# A crystal with a chosen elastic constant C12 from among crystals that contain oxygen

We search 12 crystals that contain oxygen for one with an elastic constant C12 of 107.67 GPa (to within 3.00 GPa), calculating candidates one by one with BEEF-vdW in VASP 6.6.1.

The table below lists the formation energy for every candidate, taken from earlier calculations.

```
candidate         structure  formation energy (eV/atom)
Y3InO                 Pm-3m                     -1.4408
Y3GaO                 Pm-3m                     -1.4314
LuGaO3     cubic perovskite                     -2.3388
Ba3InO                Pm-3m                     -1.2891
Ca6SiGeO2            P4/mmm                     -1.5451
BaBiAsO6               P312                     -1.5922
YGaO3      cubic perovskite                     -2.4790
Y2Sc2O               P4/mmm                     -1.1615
CaBiAsO6               P312                     -1.5733
Ca2NbAlO6             Fm-3m                     -3.0396
Sb2SeO2              I4/mmm                     -0.8886
ScAuO2                 R-3m                     -2.2846
```

Since earlier results for crystals that contain oxygen mostly pair a higher formation energy with a lower elastic constant C12, we choose candidates accordingly.

Starting with BaBiAsO6, we obtain an elastic constant C12 of 81.94 GPa. The result is below the target. Next is ScAuO2, with a lower formation energy of -2.2846 eV/atom, giving 63.89 GPa. The result for ScAuO2 moved away from the target, against the rule of thumb, so the formation energy is not all that counts. We continue the search. Since the value falls short, we try Ca2NbAlO6, whose formation energy is lower at -3.0396 eV/atom. It gives 104.95 GPa. This crystal is the one we were looking for, and the search ends here after three runs.